We look among 10 crystals that contain cobalt for one with a longitudinal speed of sound of 6.8 km/s, to within 0.1 km/s. Each candidate is calculated separately with PET-OMat-S in UPET.

Each candidate's mean atomic mass is known beforehand and appears in the table below.

```
candidate           mean atomic mass (u)
TaCo2Rh (P4/mmm)                     100
Co7Ir (Fmmm)                          76
ZrTiCo4Si4 (C2/m)                     49
Nb3Co3Si2Ge (P-6)                     65
FeCo2Pd (Pmmm)                        70
CoNi4Cu2Pt (P3m1)                     77
Co4B3 (C2/c)                          38
CoPdGe2 (P2_1/c)                      78
ZrCoH2 (Cmmm)                         38
LiMgCo12P8 (P-6m2)                    45
```

In earlier results for crystals that contain cobalt, candidates with a higher mean atomic mass mostly showed a lower longitudinal speed of sound. That trend guides the selection here.

Starting with Co4B3, we obtain 7.1 km/s.

That is above the target, so the next candidate should have a higher mean atomic mass: LiMgCo12P8, whose mean atomic mass is 45 u. It gives 7.0 km/s.

According to a straight line through the two most recent results, the target corresponds to a mean atomic mass of about 59 u. The candidate closest to this value is Nb3Co3Si2Ge, with 65 u, and it produces 6.4 km/s.

A straight line through the last two results suggests a mean atomic mass near 52 u. ZrTiCo4Si4, at 49 u, is the nearest remaining candidate and yields 6.9 km/s.

That meets the requirement, and this crystal is the one the search was after. The search took four runs.